Search among crystals of space group Pm that contain germanium for a target volume per atom

Which of 14 crystals of space group Pm that contain germanium has a volume per atom of 15.761 Å³, within 0.200 Å³? To answer this, PET-OMat-S calculations in UPET 0.3.1 were run for one candidate at a time. Known values of the mean atomic mass for the candidates were as follows.

```
candidate      mean atomic mass (u)
ZrTi3Si3Ge                     49.0
Si3Ge2SnC2                     46.5
Ti3WSi3Ge                      60.5
Ni2PdRuSi2Ge2                  65.8
Pd4Ir4Si5Ge3                   97.1
SiGe3Sn2N8                     42.5
Hf2SiGeO8                      48.8
Co2PdIrGe4                     88.4
GeC                            42.3
Ta2PtWGe4                     128.9
NiPd2PtSiGe3                   89.1
CoPdSiGe                       66.5
HfSi4GeN8                      34.0
Si5GeP2N6                      25.6
```

Earlier results for crystals of space group Pm that contain germanium showed that those with a higher mean atomic mass mostly had a larger volume per atom. This trend guided the choice of candidates. Candidate 1, SiGe3Sn2N8, gave a volume per atom of 13.606 Å³. Too low. A higher mean atomic mass was sought, and NiPd2PtSiGe3, at 89.1 u, gave 15.629 Å³. It matched 15.761 Å³ within the tolerance, which identified it as the crystal looked for. The search took two runs.